**Search over share of Ag replaced by K for a target band gap in AgBr (rock salt)**

We look for the share of Ag replaced by K that gives AgBr (rock salt) a band gap of 0.850 eV, to within 0.100 eV, using PBEsol in Quantum ESPRESSO. The setup allows runs at 0, 25, 50, 75 and 100 % and at no other settings.

At 25 % the calculation returns 0.635 eV.

That is too low, and one run does not show which way to go. A second run at 50 % gives 0.918 eV. That is within the tolerance. The search takes two runs in total.